Which of 12 crystals that contain gallium has a minimum direct gap of 2.894 eV, to within 0.100 eV? Each candidate is calculated in turn with PBE0 in VASP. All structures used here had previously been relaxed with PBEsol.

The mean atomic mass of each candidate is already known and is listed below.

```
candidate	mean atomic mass (u)
Cs2GaInSe4 (I-42m)	96
ScAlGaN3 (Cm)	31
Ga3Sb2P (Imm2)	81
ScGa2InO6 (P-3m1)	40
YScGaN3 (P3m1)	41
GaP (wurtzite)	50
Cs2GaCuCl6 (P-3m1)	61
GaInP2 (R3m)	62
GaIn3N4 (P-43m)	59
GaAlN2 (P-6m2)	31
GaAl3N4 (P3m1)	26
Ga5SbAs2P2 (I-4m2)	68
```

Among crystals that contain gallium, a higher mean atomic mass has mostly gone with a smaller minimum direct gap in earlier results. The search uses this to pick the next candidate.

Starting with GaAl3N4, the result is 5.431 eV. This is too high, so a crystal with a higher mean atomic mass is tried next: Ga5SbAs2P2, whose mean atomic mass is 68 u. It gives 2.004 eV. A linear estimate from the last two results points to a mean atomic mass of roughly 57 u. The closest remaining candidate is GaIn3N4, at 59 u, which gives 1.687 eV. GaIn3N4 goes against the expected trend, moving the result away from the target. Other factors besides the mean atomic mass must matter. As the result is too low, the search moves to a lower mean atomic mass, choosing ScGa2InO6 (40 u). This gives 4.701 eV. On a linear estimate, the target corresponds to a mean atomic mass near 51 u. Among the remaining crystals GaP is closest, at 50 u, and its result is 2.908 eV. With this result the crystal sought has been found, and the search ends.